We want the pressure at which KCuH2O2 (C2) has an effective electron mass of 0.72 mₑ, to within 0.01 mₑ. The runs use PBEsol in Quantum ESPRESSO. The available settings are 0, 2.5, 5 and 10 GPa. There are no runs at any other setting.

Starting point: 2.5 GPa, which gives 0.81 mₑ. 5 GPa next, since the result is too high and a single run shows no direction. It gives 0.77 mₑ.

A straight line through the last two runs reaches the target at about 8.1 GPa. The nearest available setting is 10 GPa, which gives 0.72 mₑ. This lies within the tolerance of the target, and the search is done.